Runs with PET-OMat-S in UPET are used to find the biaxial strain in the (0001) plane at which Bi (R-3m) reaches a mean nearest-neighbour distance of 3.0865 Å. A deviation of up to 0.0007 Å is accepted. Calculations are available only at -1.5, -1, -0.5 and 0 %.

The search starts at 0 %. The result is 3.0997 Å. A result that is too high calls for a change of setting. The change is chosen because stretching a crystal usually moves its atoms apart. -0.5 % is taken next. It yields 3.0950 Å. The last two runs define a straight line. It meets the target at about -1.40 %. The next run is at -1.5 %, the nearest available setting, and gives 3.0861 Å. The tolerance is met. The search took three runs in total.